The question is which of 14 crystals of two elements has a volume per atom within 0.7 Å³ of 24.2 Å³. PBE+D4 calculations in VASP are done for one candidate at a time.

The mean atomic mass of each candidate is already known and is listed below.

```
candidate   structure  mean atomic mass (u)
MgI2        CdI2 type                  92.7
NbP            I4_1md                  61.9
ZrS2        CdI2 type                  51.8
SnSe           P4/nmm                  98.8
FeNi3      Cu3Au type                  58.0
ZnS          wurtzite                  48.7
AlC3       Cu3Au type                  15.8
NaB         rock salt                  16.9
SnS              Pnma                  75.4
Ta2S           P4/mmm                 131.3
TaTe        CsCl type                 154.3
HoSe        rock salt                 122.0
SnTe        CsCl type                 123.2
Al2O3           P-3m1                  20.4
```

For crystals of two elements, earlier results indicate that the volume per atom is mostly larger when the mean atomic mass is higher. This rule guided the next choice. The first candidate is ZnS, with a volume per atom of 19.5 Å³. The result is too low, so a crystal with a higher mean atomic mass is chosen next: SnS, with 75.4 u. It gives 23.8 Å³. Since the result agrees with 24.2 Å³, this crystal is the one that was looked for.